Calculations with LDA in GPAW 26.7.0 serve to locate the strain along [001] under uniaxial stress at which PbSe (rock salt) reaches a mean nearest-neighbour distance of 3.0057 Å, within 0.0005 Å. Runs are possible at 0, +1.5, +3 and +4.5 % only, so the answer has to be one of these settings.

A first run is made at 0 % and gives 3.0155 Å. With the first setting already at the limit of the range and its result too high, every remaining candidate lies on one side. Next in line is +3 %, with a result of 3.0091 Å. The last two runs, joined by a straight line, point to about +4.6 %. The run is made at +4.5 %, the nearest available setting, with a result of 3.0058 Å. Here the target of 3.0057 Å is met within the tolerance, after three runs in total.